Tuning the electron mean free path at 300 K of MgB2 (P6/mmm) by pressure

This section asks which pressure gives MgB2 (P6/mmm) an electron mean free path at 300 K of 24.0 nm, within 0.8 nm, and answers it with r2SCAN calculations in the unnamed code. Calculations can be done at 0, 5, 10 and 20 GPa and at no other setting.

At 0 GPa, the first run gives 18.4 nm. A value that is too low at the outermost setting leaves a single direction open. The search therefore continues with 5 GPa and obtains 20.5 nm. A linear estimate from the last two runs puts the target at about 13.3 GPa. The nearest available setting, 10 GPa, gives 22.6 nm. Since the last step fell short, the next run goes further, to 20 GPa, and gives 26.4 nm. No available setting meets the target. The target of 24.0 nm falls between the results of the neighbours 10 GPa and 20 GPa, neither of which is close enough, and the nearer one is 10 GPa at 22.6 nm. Linear interpolation places the target at about 13.7 GPa.